### Which biaxial strain in the (10-10) plane gives Mg3As2 (P-3m1) the right in-plane stress

At which biaxial strain in the (10-10) plane does Mg3As2 (P-3m1) reach an in-plane stress of 1.69 GPa, within 0.20 GPa? We answer that by running PET-MAD-S 1.6+D3(BJ) calculations in UPET 0.3.1. We can only run it at -2, -1, +1 and +2 %, so those are the settings to pick from.

First try: +1 %, which gives 0.97 GPa.

So far the result is too low. The physics helps here: more stretching needs more tensile stress. Following that, we pick +2 %, which comes out at 1.82 GPa.

This result meets the target within the tolerance, and with two runs made, we're finished.

Interpolated between the runs, the setting for exactly 1.69 GPa would be around +1.85 %.